## Finding the isotropic strain that gives Be (hcp) a target pressure

The search looks for the isotropic strain that brings the pressure of Be (hcp) to −8.8 GPa within 0.3 GPa, using PBE calculations in the unnamed plane-wave code. The available settings are -3, -2.5, -2, -1.5, -1, -0.5, +0.5, +1, +1.5, +2, +2.5 and +3 %. Runs at other settings are not possible.

At −2 %, the first calculation gives 8.3 GPa. The current value is too high. Since compressing the lattice raises the pressure, the next run uses +0.5 %, which gives −1.8 GPa. Drawing a straight line through the last two runs puts the target at about +2.23 %. The run at +2 %, nearest to it, gives −6.6 GPa. A straight line through the last two runs reaches the target at about +2.69 %. The nearest available setting, +2.5 %, gives −8.1 GPa. Not far enough yet. The run at +3 %, further in the same direction, gives −9.4 GPa. No setting meets the tolerance. +2.5 % and +3 % are neighbours whose results bracket −8.8 GPa, and the closer of the two is +3 % at −9.4 GPa. Linear interpolation places the target near +2.77 %.